A search was made for the thickness of a film with (110) faces that brought the band gap of AlAs (zinc blende) to 1.702 eV, within 0.010 eV, using calculations with HSE06@PBE in GPAW 26.7.0. The atomic positions and cell shapes were taken from an earlier relaxation with PBE. Runs were possible only at the following settings: 4.1, 8.1, 12.2 and 16.2 Å.

A first calculation was carried out at 8.1 Å and gave 1.832 eV.

The value was above the target. To establish the direction of change, a second run was made at 12.2 Å, and it gave 1.705 eV.

This met the target of 1.702 eV within the tolerance, and no further runs were made.